# Search among crystals that contain cadmium for a specified maximum zone-centre phonon frequency without LO shift

Which of 10 crystals that contain cadmium has a maximum zone-centre phonon frequency without LO shift of 319.3 cm⁻¹, within 20.0 cm⁻¹? To answer this, candidates are calculated one after another using PBE in the unnamed plane-wave code.

The candidates and their volume per atom, as obtained in earlier calculations, are tabulated below.

```
candidate           volume per atom (Å³)
Be2CdHgS4 (P3m1)                  19.894
Sr3Nb2CdO9 (P-3m1)                14.348
Zn2CdO3 (Cmc2_1)                  13.653
MgCdS2 (P3m1)                     24.555
GdCdHgPt (F-43m)                  21.822
La4CdS6O (P6_3mc)                 22.846
CdPb2TeSe2 (Immm)                 29.495
Na2CdGe (F-43m)                   22.201
CdPb3TeSe3 (Cm)                   31.196
CdF2 (Pnma)                       13.002
```

Previous results show a tendency, within crystals that contain cadmium, for a larger volume per atom to go with a lower maximum zone-centre phonon frequency without LO shift. This informs the order in which candidates are examined. A first calculation, for Sr3Nb2CdO9, returns 830.7 cm⁻¹. The result lies above the target. The next choice, CdPb2TeSe2, has a larger volume per atom of 29.495 Å³ and gives 116.1 cm⁻¹. Drawing a straight line through the two latest results gives a volume per atom of about 25.188 Å³. MgCdS2, with 24.555 Å³, is the nearest of those remaining and gives 314.4 cm⁻¹. MgCdS2 meets the target with 314.4 cm⁻¹, after three runs.